Dependence of the volume per atom of Ga3AsP2 (P3m1) on strain along [0001] under uniaxial stress

This section determines, by PBEsol calculations in GPAW, the strain along [0001] under uniaxial stress for which the volume per atom of Ga3AsP2 (P3m1) is 21.489 Å³, within 0.010 Å³. The setting can take only the values 0, +0.75, +1.5 and +2.25 %, and no others are available for calculation.

The search begins at 0 %, where the result is 21.388 Å³. At this stage the result was too low. It is known that stretching a crystal usually gives it more volume. Accordingly, the search moved to +1.5 %, where the calculated value was 21.583 Å³. Drawing a straight line through the two latest results gives about +0.78 % for the target. The run is made at +0.75 %, the nearest available setting, and yields 21.485 Å³. This result lies within the tolerance, and the search ended.

All calculations described above are summarized below in chronological order.

```
strain (%),volume per atom (Å³)
0,21.388
1.5,21.583
0.75,21.485
```